Among 9 crystals that contain scandium, the one with a minimum direct gap of 1.478 eV, within 0.090 eV, was sought by calculating one candidate after another with PBEsol in VASP. The following table gathers the formation energy of the candidates, taken from earlier calculations.

| candidate | structure | formation energy (eV/atom) |
|---|---|---|
| Sc2GaInN4 | P2_1/m | -0.9953 |
| Sc5In2N7 | I-4m2 | -1.2318 |
| ScAl2BiO6 | P-3m1 | -2.6744 |
| ScZr2TlO6 | Amm2 | -2.8178 |
| LaScO3 | cubic perovskite | -3.4425 |
| ScNb2AlO8 | C222 | -3.0059 |
| ScTaO4 | C2/c | -3.2406 |
| Sc2O3 | Fdd2 | -3.5226 |
| ScAlO3 | R3 | -3.3235 |

Earlier results for crystals that contain scandium show that those with a higher formation energy mostly have a smaller minimum direct gap, and this guided the choice of candidates.

1. The first calculation, for ScAlO3, gives a minimum direct gap of 4.505 eV.
2. To bring the value down, the search moves to a higher formation energy and takes Sc2GaInN4 (-0.9953 eV/atom), which gives 1.353 eV.
3. A linear estimate from the two latest results places the target near a formation energy of -1.0876 eV/atom, so Sc5In2N7, whose formation energy of -1.2318 eV/atom is the closest among those remaining, is next. It gives 1.743 eV.

After three runs, the search closes without finding the crystal. The rule that guided it, applied to the values obtained, calls for a formation energy from -1.2318 eV/atom to -0.9953 eV/atom, but no remaining candidate has a formation energy in that range. The closest value came from Sc2GaInN4, which gave 1.353 eV.